## Finding the thickness of a hydrogen-capped film with (001) faces that gives Ge (diamond) a set ionisation energy

Which thickness of a hydrogen-capped film with (001) faces gives Ge (diamond) an ionisation energy of 5.383 eV, within 0.050 eV? Each run is a PBEsol calculation in VASP 6.6.1. Runs are limited to 4.3, 8.5, 12.8 and 17.1 Å.

Run 1 at 8.5 Å yields 4.777 eV.

The value is below the target, and the direction is not yet known. Second run at 17.1 Å gives 4.420 eV.

Wrong direction. Next run on the other side, at 4.3 Å: 5.372 eV.

That lies close enough to the target of 5.383 eV, and the search stops here after three runs.

The table gives every run in the order it was carried out.

```
thickness (Å)  ionisation energy (eV)
8.5                             4.777
17.1                            4.420
4.3                             5.372
```